Here 9 films with (10-11) faces are searched for a minimum direct gap of 3.5 eV, within 0.1 eV. PBEsol runs in Quantum ESPRESSO take them one after another.

Below, the mean nearest-neighbour distance of each candidate, taken from earlier calculations.

```
candidate	crystal structure	film	mean nearest-neighbour distance (Å)
BaCd2Sb2(10-11)	–	7 Å, Ba at the surface	2.9199
GaInO3(10-11)	R-3	8.6 Å	1.9219
TiZnO3(10-11)	R-3	8.4 Å	1.8558
La2SO2(10-11)	P-3m1	9.3 Å	2.4713
Li2SnN2(10-11)	P-3m1	7.5 Å	1.9411
SrCd2Sb2(10-11)	–	7 Å, Sr at the surface	2.9316
TiO2(10-11)	P3_221	7.8 Å	1.8056
CdTiO3(10-11)	R-3	17.4 Å	1.9265
SrSb2O6(10-11)	P-31m	10.5 Å	2.0340
```

Earlier results for films with (10-11) faces show that a larger mean nearest-neighbour distance mostly goes with a smaller minimum direct gap. This guides the choice.

The first candidate is SrCd2Sb2(10-11). Its minimum direct gap comes out as 0.8 eV. To bring the value up, the next candidate has a smaller mean nearest-neighbour distance: TiZnO3(10-11) (1.8558 Å). It returns 2.8 eV. Too low. A crystal with a smaller mean nearest-neighbour distance comes next: TiO2(10-11), at 1.8056 Å. It gives 3.6 eV. Done in three runs: this crystal is the one that was looked for.